Which of 15 films with (110) faces has a band gap of 1.47 eV, within 0.20 eV? To answer this, the band gap was calculated for one candidate at a time with r2SCAN+rVV10 in the unnamed code.

Listed below is the mean nearest-neighbour distance for each candidate, as known from earlier calculations.

```json
[
  {"candidate": "LaNiBi(110)", "crystal structure": "half-Heusler", "film": "9.4 Å", "mean nearest-neighbour distance (Å)": 2.6328},
  {"candidate": "YTaO4(110)", "crystal structure": "C2/c", "film": "14.2 Å", "mean nearest-neighbour distance (Å)": 1.9553},
  {"candidate": "TiNiGe(110)", "crystal structure": "half-Heusler", "film": "11.9 Å", "mean nearest-neighbour distance (Å)": 2.3802},
  {"candidate": "YScInN3(110)", "crystal structure": "I4mm", "film": "9.4 Å", "mean nearest-neighbour distance (Å)": 2.2447},
  {"candidate": "SiGeO4(110)", "crystal structure": "I4_1md", "film": "8.6 Å", "mean nearest-neighbour distance (Å)": 1.7587},
  {"candidate": "BP(110)", "crystal structure": "zinc blende", "film": "16.1 Å", "mean nearest-neighbour distance (Å)": 1.9411},
  {"candidate": "MgSc(110)", "crystal structure": "CsCl type", "film": "10.1 Å", "mean nearest-neighbour distance (Å)": 3.0972},
  {"candidate": "PbSe(110)", "crystal structure": "rock salt", "film": "8.8 Å", "mean nearest-neighbour distance (Å)": 2.8517},
  {"candidate": "AlN(110)", "crystal structure": "zinc blende", "film": "13.9 Å", "mean nearest-neighbour distance (Å)": 1.8567},
  {"candidate": "CaF2(110)", "crystal structure": "fluorite", "film": "3.8 Å", "mean nearest-neighbour distance (Å)": 2.2165},
  {"candidate": "Cs2PtI2Br4(110)", "crystal structure": "–", "film": "8 Å, I at the surface", "mean nearest-neighbour distance (Å)": 2.7959},
  {"candidate": "TiFe2Si(110)", "crystal structure": "Heusler", "film": "9.9 Å", "mean nearest-neighbour distance (Å)": 2.3983},
  {"candidate": "AlWO4(110)", "crystal structure": "C2/m", "film": "4.8 Å", "mean nearest-neighbour distance (Å)": 1.8289},
  {"candidate": "Ta2Ni3(110)", "crystal structure": "P4/nmm", "film": "4.4 Å", "mean nearest-neighbour distance (Å)": 2.4087},
  {"candidate": "ScN(110)", "crystal structure": "zinc blende", "film": "10.3 Å", "mean nearest-neighbour distance (Å)": 2.0560}
]
```

The choice of candidates was guided by earlier results for films with (110) faces, in which those with a larger mean nearest-neighbour distance mostly show a smaller band gap.

The first candidate is CaF2(110), with a calculated band gap of 6.82 eV. The value lies above the target. The search therefore moves to MgSc(110), whose mean nearest-neighbour distance of 3.0972 Å is larger, and obtains 0.00 eV. The linear estimate based on the last two results is a mean nearest-neighbour distance of about 2.9074 Å. Of the candidates not yet calculated, PbSe(110) (2.8517 Å) lies nearest and yields 1.34 eV. Because this result lies within the tolerance, this crystal is the one sought, identified after three runs.